Among 10 sheets that contain tellurium, which one has an effective electron mass of 0.257 mₑ, to within 0.006 mₑ? Each candidate is calculated in turn with PBE+D3(BJ), using CP2K 2026.2.

Earlier calculations have already provided the minimum direct gap for all the candidates, which are listed here.

| candidate | form | minimum direct gap (eV) |
|---|---|---|
| Al2TeSe | 3 layers | 1.24 |
| Sb2Te3 | single layer | 0.96 |
| BiSb3Te2Se4 | single layer | 1.12 |
| GaInTeSe | single layer | 1.30 |
| In4TeSe2S | single layer | 1.43 |
| BiSb3Te6 | single layer | 0.94 |
| Sb6Te6Se2S | single layer | 0.91 |
| GaIn3Te2Se2 | 2 layers | 0.78 |
| Ga2TeSe | 2 layers | 1.31 |
| AlGaIn2Te2Se2 | single layer | 1.23 |

To guide the choice, we rely on earlier results for sheets that contain tellurium: where the minimum direct gap is larger, the effective electron mass is mostly larger as well.

First, Sb2Te3 is calculated, giving an effective electron mass of 0.098 mₑ.

Too low. A larger minimum direct gap should help, so Ga2TeSe is next, with a minimum direct gap of 1.31 eV. It gives 0.255 mₑ.

That matches the target of 0.257 mₑ within the tolerance, and the search is complete after two runs.